Finding the share of Bi replaced by Sb that gives Bi2Se3 (single layer) the wanted lattice parameter a

I looked for the share of Bi replaced by Sb that brings the lattice parameter a of Bi2Se3 (single layer) to 4.090 Å, within 0.006 Å, using PET-MAD-S 1.6 in UPET 0.3.1. For reference, the setup only allows runs at 0, 16.7, 66.7, 83.3 and 100 %.

At 83.3 %, the first calculation comes out at 4.075 Å. Too low. With only one point it isn't clear which way to move, so I tried 16.7 % next and got 4.151 Å.

A straight line through the last two runs hits the target at about 70 %. The nearest setting available is 66.7 %, which gives 4.094 Å. This one is inside the tolerance, which ends the search.